Selection of crystals of space group Pmm2 that contain chlorine with a given volume per atom

Among 8 crystals of space group Pmm2 that contain chlorine, a crystal with a volume per atom within 0.200 Å³ of 26.207 Å³ is sought. Each candidate is calculated in turn with PBE+D3(BJ), using Quantum ESPRESSO. The following table lists the mean atomic mass of each candidate, which is already available.

<table>
<tr><th>candidate</th><th>mean atomic mass (u)</th></tr>
<tr><td>LiAuICl</td><td>91.6</td></tr>
<tr><td>In2BrClO2</td><td>62.8</td></tr>
<tr><td>Al2Se2BrCl</td><td>54.5</td></tr>
<tr><td>CuAuICl</td><td>105.7</td></tr>
<tr><td>NaAuICl</td><td>95.6</td></tr>
<tr><td>CdBrCl</td><td>75.9</td></tr>
<tr><td>SrCdAsCl</td><td>77.6</td></tr>
<tr><td>CdGeCl2O2</td><td>48.0</td></tr>
</table>

Earlier results for crystals of space group Pmm2 that contain chlorine show that those with a higher mean atomic mass mostly have a larger volume per atom. This trend guides the choice of candidates.

A first calculation for In2BrClO2 gives 20.629 Å³.

Below the target, the search moves to a higher mean atomic mass and takes LiAuICl (91.6 u). This gives 26.170 Å³.

This result lies within the tolerance, so this crystal is the one looked for.